Which of the crystals of space group Pmm2 that contain nitrogen has the wanted maximum zone-centre phonon frequency without LO shift?

Among 11 crystals of space group Pmm2 that contain nitrogen, we look for one with a maximum zone-centre phonon frequency without LO shift of 427.0 cm⁻¹, within 7.0 cm⁻¹. We calculate candidates one by one with PET-OMat-S in UPET. We already know the bulk modulus of each candidate from previous calculations. The values are as follows.

\begin{tabular}{lr}
\hline
candidate & bulk modulus (GPa) \\
\hline
HfTa2NbN4 & 306.9 \\
TiV2WN4 & 331.0 \\
Ga3InSbN3 & 99.4 \\
ZrVN2 & 260.9 \\
GaInSbN & 60.5 \\
TaWCN & 362.0 \\
TiNb3N4 & 299.1 \\
AlGaPN & 110.7 \\
NbVCN & 306.3 \\
CrMoN2 & 351.5 \\
GaInAsN & 79.4 \\
\hline
\end{tabular}

For crystals of space group Pmm2 that contain nitrogen, earlier results link a higher bulk modulus to a higher maximum zone-centre phonon frequency without LO shift in most cases. We let this steer the search.

1. For ZrVN2, our first candidate, the maximum zone-centre phonon frequency without LO shift is 572.3 cm⁻¹.
2. Too high. A lower bulk modulus should help, so we try GaInAsN (79.4 GPa) and get 424.0 cm⁻¹.

With this crystal the search is complete after two runs, since it is the one we are looking for.